Exercise: which of 9 films that contain sulfur has an electron affinity of 5.380 eV, within 0.090 eV? The electron affinity is calculated with PBEsol in Quantum ESPRESSO 7.5, one candidate at a time.

Earlier calculations give the band gap of each candidate. They are listed below.

```
candidate       crystal structure    film  band gap (eV)
Cu2SiSeS2(010)               Imm2   5.5 Å            0.6
BaCaS2(11-20)                R-3m   6.3 Å            1.4
AlAuS3(010)                    Cc  11.3 Å            0.7
Zn3Te2S(11-20)               P3m1   4.1 Å            2.6
Cd5Se2S3(100)               I-4m2   8.4 Å            1.4
Mg5TeS4(100)                I-4m2   8.3 Å            1.8
Hg2TeS(11-20)                 R3m   8.8 Å            0.7
Rb2S(010)                    Pnma   7.6 Å            1.4
Zn2SeS(10-10)              P6_3mc  13.4 Å            1.5
```

Among films that contain sulfur, a larger band gap mostly goes with a smaller electron affinity. This is known from earlier results, and it guides our choice.

1. For Cd5Se2S3(100), the first candidate, we get 4.364 eV.
2. This is too low. So we pick a crystal with a smaller band gap: AlAuS3(010), with 0.7 eV. It gives 5.399 eV.

The search ends here, since this crystal is the one we looked for.